Pressure required for a given lattice parameter b of NiCu7 (Cmmm)

Calculations with MACE-MPA-0 in MACE determine which pressure brings the lattice parameter b of NiCu7 (Cmmm) to 7.01 Å, within 0.01 Å. The available settings are restricted to 0, 4, 8, 12 and 16 GPa.

Starting point: 0 GPa, with a result of 7.23 Å. So far the result is too high. It is known that pressure usually shortens the lattice parameters. The next setting is therefore 4 GPa, and it yields 7.16 Å. The last two runs define a straight line that meets the target at about 12.6 GPa. At 12 GPa, the nearest setting available, the result is 7.06 Å. A straight line through the two latest results gives about 16.0 GPa. The nearest setting that can be used is 16 GPa. It gives 7.02 Å. This is within the tolerance of the target, and the search stops after four runs.